We have 10 crystals of two elements. We want one with a minimum direct gap of 4.57 eV, give or take 0.20 eV. Each candidate is calculated in turn with LDA in GPAW 26.7.0 with local orbitals. The crystal structures were relaxed beforehand with PBE. For each candidate, the mean atomic mass is already known:

```
candidate	structure	mean atomic mass (u)
CdTe	zinc blende	120.0
SiO2	Pna2_1	20.0
Nb2O5	Cmmm	38.0
SiO2	P4_32_12	20.0
TlI	rock salt	165.6
MgTe	wurtzite	76.0
HfO2	P4_2/nmc	70.2
Nb2O5	Pbam	38.0
FeS2	Pnnm	40.0
GeO2	P3_121	34.9
```

Among crystals of two elements, a higher mean atomic mass mostly goes with a smaller minimum direct gap. Earlier results show this. It guides which candidate to try next.

We calculate SiO2 (Pna2_1) first. Its minimum direct gap is 6.11 eV. We are above the target. We pick a crystal with a higher mean atomic mass. That is HfO2, with 70.2 u, and it gives 4.49 eV. This crystal is the one sought. The search took two runs.